VMoS4 (P-6m2): finding the biaxial strain in the (0001) plane that gives the wanted density

Runs with PBE+D3(BJ) in VASP 6.6.1 are used to pin down the biaxial strain in the (0001) plane at which the density of VMoS4 (P-6m2) equals 4.52 g/cm³, to within 0.01 g/cm³. Runs can only be done at -0.5, 0, +0.5 and +1 %. Nothing in between is available.

A first calculation at +1 % comes out at 4.45 g/cm³. Current result too low. Physically, stretching a crystal usually lowers its density. That points towards 0 %, which returns 4.52 g/cm³. This meets the target of 4.52 g/cm³ to within the tolerance, and the search ends.